# Adjusting the biaxial strain in the (0001) plane to bring Y2CdP2Br2 (R3m) to a target volume per atom

Y2CdP2Br2 (R3m): which biaxial strain in the (0001) plane gives a volume per atom of 29.19 Å³, to within 0.05 Å³? Calculations with r2SCAN in VASP should answer this. The available settings are -1.5, -0.75, 0, +0.75 and +1.5 %. No runs are possible between or beyond them.

First run at 0 %: 29.44 Å³. −1.5 % next, because the value is too high and stretching a crystal usually gives it more volume. Result: 28.92 Å³. Drawing a straight line through the last two points puts the target near −0.72 %. The closest setting on offer is −0.75 %. Result: 29.18 Å³. Inside the tolerance, so search finished. Total: three runs.

All runs described above are listed below in the order in which they were made.

```
strain (%)  volume per atom (Å³)
0                          29.44
−1.5                       28.92
−0.75                      29.18
```